Which of 13 crystals that contain fluorine has a maximum zone-centre phonon frequency without LO shift of 173 cm⁻¹, within 20 cm⁻¹? The candidates are calculated one by one with PBE in VASP 6.6.1.

Earlier calculations provide the mean nearest-neighbour distance for each candidate, as given in the following table.

| candidate | mean nearest-neighbour distance (Å) |
|---|---|
| KAgGeF6 (F-43m) | 2.04 |
| CsF (rock salt) | 3.06 |
| Rb2SiF6 (Fm-3m) | 2.02 |
| CsCaF3 (cubic perovskite) | 2.48 |
| KAgSnF6 (F-43m) | 2.18 |
| CaMgF4 (Cmmm) | 2.06 |
| SrCa2F6 (I4/mmm) | 2.42 |
| PdPtF8 (C2) | 1.93 |
| Ca3PF3 (Pm-3m) | 2.65 |
| BaCdBiF (P4/nmm) | 2.89 |
| Li2ZrF6 (P-31m) | 2.04 |
| CaCdF4 (P4/mmm) | 2.38 |
| CsRbF2 (P4/mmm) | 2.97 |

For crystals that contain fluorine, earlier results indicate that the maximum zone-centre phonon frequency without LO shift is mostly lower where the mean nearest-neighbour distance is larger. The choice of the next candidate follows this.

Starting with CaMgF4, the calculation gives a maximum zone-centre phonon frequency without LO shift of 460 cm⁻¹.

Since the value is too high, a candidate with a larger mean nearest-neighbour distance follows, namely Ca3PF3 with 2.65 Å. The calculation gives 390 cm⁻¹.

This is too high, so a crystal with a larger mean nearest-neighbour distance is taken next: CsF, whose mean nearest-neighbour distance is 3.06 Å. It gives 103 cm⁻¹.

A straight line through the last two results puts the target at a mean nearest-neighbour distance of about 2.96 Å. CsRbF2 comes nearest among those left, at 2.97 Å. It gives 160 cm⁻¹.

This identifies the crystal sought, after four runs.